### Finding the pressure that gives NbBiO4 (Cmmm) a target mean nearest-neighbour distance

Which pressure brings the mean nearest-neighbour distance of NbBiO4 (Cmmm) to 2.039 Å within 0.002 Å? MACE-MPA-0+D3(BJ) runs in MACE decide it. Runs are possible only at 0, 4, 8, 12 and 16 GPa.

First run at 4 GPa: 2.050 Å. The result so far is too high, and pressure usually brings the atoms closer together. 8 GPa is therefore next and gives 2.039 Å. This lies within tolerance. No further runs are needed.